**Finding the pressure that gives Ni3Cu3Sn2 (R-3m) a chosen volume per atom**

For Ni3Cu3Sn2 (R-3m), the question is at which pressure the volume per atom reaches 12.789 Å³, within 0.070 Å³. Calculations with PBE in the unnamed plane-wave code answer it one run at a time. Only the following settings can be computed: 0, 5, 10 and 15 GPa.

A first calculation at 0 GPa yields 13.807 Å³. With the current result too high, physics offers a clear hint: pressure lowers the volume per atom. Following that hint, the search moves to 5 GPa, which gives 13.342 Å³. A linear estimate from the last two runs puts the target near 10.9 GPa. The nearest setting we can use is 10 GPa, and it yields 12.957 Å³. Continuing in the same direction, to 15 GPa, gives 12.627 Å³, since the previous step had not gone far enough. Here the search comes up empty. The results for 10 GPa and 15 GPa lie on either side of 12.789 Å³, and there is no setting between them to try. Neither is within the tolerance, though 15 GPa is the closer one, with 12.627 Å³. Joining the two results with a straight line gives an estimate of about 12.5 GPa.

A summary of all these runs, in the order in which they were made, is given in the table.

| pressure (GPa) | volume per atom (Å³) |
|---|---|
| 0 | 13.807 |
| 5 | 13.342 |
| 10 | 12.957 |
| 15 | 12.627 |